**Searching crystals that contain tin for a target volume per atom**

The question here is which of 12 crystals that contain tin has a volume per atom of 17.512 Å³, to within 0.600 Å³. We calculate the volume per atom for one candidate at a time with r2SCAN+rVV10 in VASP.

The mean atomic mass of all candidates is already available, as shown in the following table.

```
candidate	mean atomic mass (u)
MoSnS4 (P3m1)	57
Sn2SeS3 (P3m1)	69
MgSnO2 (P4mm)	44
Sn2SeS (P4/mmm)	87
Li7Sn2 (Cmmm)	32
MgSn2S3 (Immm)	60
TiSnS4 (P2/m)	49
Sn2TeSe (P4/mmm)	111
CdSnO2 (P4mm)	66
BaSnO3 (cubic perovskite)	61
MgSnSe2 (P-6m2)	75
GeSnSb4Te8 (C2/m)	121
```

For crystals that contain tin, previous results suggest that the volume per atom is usually larger when the mean atomic mass is higher. This steers the search.

1. Starting with GeSnSb4Te8, the result is 31.890 Å³.
2. The result is too high. Choosing a lower mean atomic mass, we take MgSn2S3, whose mean atomic mass is 60 u, and get 22.179 Å³.
3. Too high, then, so we look for a lower mean atomic mass and pick Li7Sn2 (32 u). The result is 17.678 Å³.

This is the crystal in question, found after three runs.